The question is at which pressure the minimum direct gap of CrI3 (BiI3 type) comes to 0.91 eV to within 0.01 eV. It is answered by calculations with PBE+D3(BJ) in the unnamed plane-wave code. Calculations can be carried out at the following settings only: 0, 0.3, 0.7, 1.5, 3, 5, 7.5 and 10 GPa.

Starting at 0 GPa, the calculation yields 1.17 eV. The first run used an end setting of the range and its result was too high, so only settings on one side remain. The next is 0.3 GPa, which gives 1.16 eV. Drawing a straight line through the two latest results puts the target near 7.80 GPa, so the next run is at 7.5 GPa. It gives 1.00 eV. Estimate (straight line through the last two runs): about 11.55 GPa. Next run at 10 GPa, nearest available. Result: 0.91 eV. The result agrees with the target of 0.91 eV to within the tolerance, so the search is complete after four runs.